## Tuning the volume per atom of GaIn2N3 (Cm) by biaxial strain in the (010) plane

The aim is to determine at which biaxial strain in the (010) plane the volume per atom of GaIn2N3 (Cm) reaches 13.982 Å³, within 0.010 Å³. This is addressed with calculations at the PET-MAD-S 1.6 level in UPET 0.3.1. Calculations are available only at -1.5, -1, -0.5 and 0 %.

Initially, a run is made at -1 %. It returns 13.906 Å³. Because stretching a crystal usually gives it more volume, a value that is too low points to -0.5 % as the next setting. This run gives 13.986 Å³. The value is thus close enough to the target of 13.982 Å³, and the search concludes.